From a set of 9 crystals of space group P2_1, a crystal with a transverse speed of sound of 3.2 km/s is sought, with a tolerance of 0.1 km/s. The transverse speed of sound is computed for one candidate at a time using SevenNet-l3i5 in SevenNet 0.13.0.

The following table gives the mean nearest-neighbour distance of each candidate, taken from previous calculations.

```
candidate  mean nearest-neighbour distance (Å)
NiRuSi2                                 2.3867
SiGeP2O                                 1.9274
TiSiN2O                                 1.7206
NbAlO4                                  1.9246
LuNbO4                                  2.0387
Ga2FeCo                                 2.4215
CoPdGe2                                 2.3983
ScNbO4                                  2.0320
CoIrSiGe                                2.3273
```

Earlier results for crystals of space group P2_1 show that those with a larger mean nearest-neighbour distance mostly have a lower transverse speed of sound. This relation is used to guide the choice of candidates.

The search begins with NbAlO4. Its transverse speed of sound is calculated to be 4.2 km/s. The value lies above the target. The search therefore moves to LuNbO4, whose mean nearest-neighbour distance of 2.0387 Å is larger, and obtains 3.2 km/s. This is the crystal that was sought, and the search concludes here.